Searching crystals that contain chlorine for a target band gap

The question here is which of 8 crystals that contain chlorine has a band gap of 4.6 eV, within 0.2 eV. The band gap is calculated with PBEsol in VASP 6.6.1, one candidate at a time. We already have the formation energy of every candidate from earlier calculations. These values are:

```
candidate,structure,formation energy (eV/atom)
Cs4NaLiSb2Cl12,I4/mmm,-1.580
Rb4ZnHgCl8,Pm,-1.561
ScCl2,fluorite,-1.681
SrCl2,P-62m,-2.537
Li4Br3Cl,Pm-3m,-1.713
K2CuAsCl6,Fm-3m,-1.190
Cs2Pb2I3Cl3,Pmmm,-1.341
InCuAsCl,I2_12_12_1,-0.225
```

We rely on a trend seen in earlier results for crystals that contain chlorine. Those with a higher formation energy mostly have a smaller band gap.

First we calculate K2CuAsCl6, which gives 0.4 eV. Too low. Moving to a lower formation energy, the search takes SrCl2, at −2.537 eV/atom, which returns 4.6 eV. So this is the crystal that was looked for, and no further candidates need to be checked.